We want the biaxial strain in the (001) plane at which the density of GeSnO4 (Cmmm) comes to 6.28 g/cm³, give or take 0.01 g/cm³, and we are finding it with MACE-MPA-0 in MACE. For now, the set of settings we can run is limited to -0.75, 0, +0.75 and +1.5 %.

Starting from 0 %, we get 6.35 g/cm³.

So far the result is too high. Since stretching a crystal usually lowers its density, we moved to +1.5 % next, and that gave 6.23 g/cm³.

A linear estimate from the last two runs points to about +0.87 %. The nearest available setting is +0.75 %, and it gives 6.29 g/cm³.

That result falls inside the tolerance, which completes the search.